# Tuning the volume per atom of Pb2SeS (P4/mmm) through the pressure

To find the pressure at which Pb2SeS (P4/mmm) has a volume per atom of 26.8 Å³, within 0.1 Å³, a series of PBE calculations was run in ABINIT 10.8.3. Only the settings 0, 1, 2, 3 and 4 GPa were available for the runs.

We start at 0 GPa, where the calculation yields 28.6 Å³. At this point the result is too high. It is known that pressure lowers the volume per atom. This points the search toward 2 GPa, where the value is 27.6 Å³. From the last two runs, a linear estimate puts the target at about 3.6 GPa. The closest setting available is 4 GPa, and there the result is 26.7 Å³. This is within the tolerance of the target, so the search ends here.

All runs are collected in the following table in the order in which they were carried out.

| pressure (GPa) | volume per atom (Å³) |
|---|---|
| 0 | 28.6 |
| 2 | 27.6 |
| 4 | 26.7 |